Screening selenium-doped crystals for a target substitution energy

This workflow searches 14 selenium-doped crystals for a substitution energy of −0.72 eV, accepting results within 0.10 eV. Each candidate is calculated in turn with r2SCAN+D3(BJ) in VASP 6.6.1. Values of change in volume per atom from earlier calculations are available for all candidates:

```
candidate  crystal structure                      defect  change in volume (%)
Mo4Te3S5                P3m1  Se-doped, cell of 48 atoms                 0.454
GaS                 P6_3/mmc  Se-doped, cell of 32 atoms                 0.846
TiTe2              CdI2 type  Se-doped, cell of 27 atoms                −0.798
TiMoS4                 P-6m2  Se-doped, cell of 24 atoms                 0.950
SbSI                    Pnma  Se-doped, cell of 24 atoms                −1.251
WMo3Te8                   Pm  Se-doped, cell of 24 atoms                −0.791
ZrCl4                   P2/c  Se-doped, cell of 30 atoms                 1.099
ZrMoS4                 P-6m2  Se-doped, cell of 24 atoms                 0.954
WMo3S8                  Pmm2  Se-doped, cell of 24 atoms                 0.955
TaMoS4                  Pmmn  Se-doped, cell of 24 atoms                 1.001
Mo2TeS3                 P3m1  Se-doped, cell of 24 atoms                −1.058
HfSiTe                P4/nmm  Se-doped, cell of 24 atoms                −1.480
GeS2                P4_2/nmc  Se-doped, cell of 24 atoms                 0.982
WS2                 P6_3/mmc  Se-doped, cell of 24 atoms                 0.964
```

In earlier results for selenium-doped crystals, crystals whose change in volume per atom is larger mostly have a substitution energy that is higher as well. This trend steers the search.

First, Se-doped GeS2 is calculated, giving 0.31 eV. As the value exceeds the target, a crystal with a smaller change in volume per atom is chosen next. This is Se-doped Mo4Te3S5, at 0.454 %, and the result is 0.31 eV. Too high. The next choice is Se-doped WMo3Te8, whose change in volume per atom of −0.791 % is smaller, and it yields −0.64 eV. The value is close enough to −0.72 eV, so this is the crystal required.